Biaxial strain in its plane needed for a chosen mean nearest-neighbour distance in HfNbS4 (single layer)

This search finds the biaxial strain in its plane for which the mean nearest-neighbour distance of HfNbS4 (single layer) equals 2.5083 Å within 0.0010 Å. Calculations: PBE, VASP 6.6.1. The search is limited to -2, -1, 0, +1 and +2 %. Runs at other settings are not possible.

We start at 0 %. The result is 2.5015 Å.
Because stretching a crystal usually moves its atoms apart, a result that is too low calls for a move toward +2 %. That run gives 2.5157 Å.
A straight line through the last two runs reaches the target near +1.0 %. The closest available setting is +1 %, which gives 2.5085 Å.
The result meets the tolerance. We stop here.